Determination of the strain along [1-100] under uniaxial stress that gave AlBN2 (P3m1) the wanted mean nearest-neighbour distance

Calculations with PBE in VASP were run to find the strain along [1-100] under uniaxial stress that brought the mean nearest-neighbour distance of AlBN2 (P3m1) to 1.633 Å within 0.001 Å. Runs were possible only at -2.25, -1.5, -0.75 and 0 %.

The first run, at 0 %, gave 1.649 Å. Because stretching a crystal usually moves its atoms apart, and because the value so far was too high, the search continued with -0.75 %. This run gave 1.643 Å. A linear estimate from the last two results put the target at about -2.00 %. The run was made at -2.25 %, the closest setting, and gave 1.632 Å. The result met the target of 1.633 Å within the tolerance, so no further runs were made.

All runs from the steps above were collected in the table below, earliest first.

| strain (%) | mean nearest-neighbour distance (Å) |
|---|---|
| 0 | 1.649 |
| -0.75 | 1.643 |
| -2.25 | 1.632 |